Calculations with PBE+D3 in CP2K 2026.2 were used to find at which biaxial strain in the (0001) plane the mean nearest-neighbour distance of Sb2TeSe2 (R-3m) came to 2.932 Å, within 0.002 Å. Only 0, +1, +2 and +3 % were available as settings for the runs.

The search began at +1 %, which gave 2.921 Å. At this point the result was too low. It is known that stretching a crystal usually moves its atoms apart, so the search moved to +2 %. This gave 2.932 Å. The result matched the target of 2.932 Å within the tolerance, and no further runs were made.